Finding the pressure that gives InAlN2 (P3m1) a chosen change in volume per atom

For InAlN2 (P3m1), the question is which pressure gives a change in volume per atom of -1.0 % within 0.1 %. It is answered with PET-OMat-S calculations, run in UPET. Runs are possible at 1.5, 3, 4.5 and 6 GPa, and not at any setting in between.

At 6 GPa, the first run yields -3.7 %. A result below the target from the first run, made at an extreme setting, leaves only one side of the range to explore. The search therefore moves to 4.5 GPa, where the value is -2.8 %.

Following a straight line through the last two runs, the target lies near 1.5 GPa. The next run uses 1.5 GPa, the nearest setting, and gives -1.0 %. This meets the target of -1.0 % within the tolerance, and no further runs are needed.